### Screening crystals that contain sulfur by band gap

Which of 13 crystals that contain sulfur has a band gap of 1.496 eV, within 0.090 eV? We calculate the band gap for one candidate at a time, using mBJ in VASP. The crystal structures were relaxed with HSE06 before these calculations.

For each candidate, the mean atomic mass is known in advance. The values are listed here.

| candidate | mean atomic mass (u) |
|---|---|
| ZnS (P3m1) | 48.72 |
| Mg3ZnSe2S2 (Pm) | 45.04 |
| In6TeSe2S12 (I4/m) | 64.72 |
| Mg3ZnSe2S2 (Cmm2) | 45.04 |
| Mg5TeSe2S2 (Cm) | 47.12 |
| GaCd2AuS4 (I-42m) | 77.47 |
| Cu2SiS3 (Cc) | 41.89 |
| GeS2 (P4_12_12) | 45.58 |
| Ag2HgSiTe3S (Cm) | 107.41 |
| Ga2GeS (I-42d) | 61.03 |
| In2SeS4 (I4/m) | 62.41 |
| SnSeS (I2_12_12_1) | 76.58 |
| In2TeS4 (I4/m) | 69.35 |

Earlier results for crystals that contain sulfur show a trend. Those with a higher mean atomic mass mostly have a smaller band gap. I used this to choose the next candidate.

We start with Ag2HgSiTe3S. The result is 0.970 eV. This is too low. So we pick a crystal with a lower mean atomic mass: GaCd2AuS4, with 77.47 u. It gives 1.488 eV. It meets the target within the tolerance. The search needed two runs to find this crystal.